This search looks for a volume per atom of 11.1 Å³, within 0.5 Å³, among 13 crystals of space group Cmc2_1, calculating one candidate at a time with PBE in VASP 6.6.1. For guidance, the mean atomic mass of each candidate is given here.

\begin{tabular}{lr}
\hline
candidate & mean atomic mass (u) \\
\hline
Er2V3Sn5 & 108.1 \\
Mn4MoSiC & 50.8 \\
Zn2CdSe3 & 80.0 \\
Tm2Mn3Sn5 & 109.6 \\
Ga2InN3 & 49.4 \\
Zn2CdS3 & 56.6 \\
CoO & 37.5 \\
ScNbO4 & 33.6 \\
Zn2CdO3 & 48.5 \\
AlB2N3 & 15.1 \\
Ga2InP3 & 57.9 \\
MoAsP & 67.3 \\
FePd3Pb2Sb2 & 129.1 \\
\hline
\end{tabular}

Earlier results for crystals of space group Cmc2_1 show that a higher mean atomic mass mostly goes with a larger volume per atom. This guides the choice.

For AlB2N3, the first candidate, the volume per atom comes out as 7.3 Å³.

Since the result lies below the target, CoO comes next, with a higher mean atomic mass of 37.5 u. Its value is 11.4 Å³.

This is the crystal the search was looking for.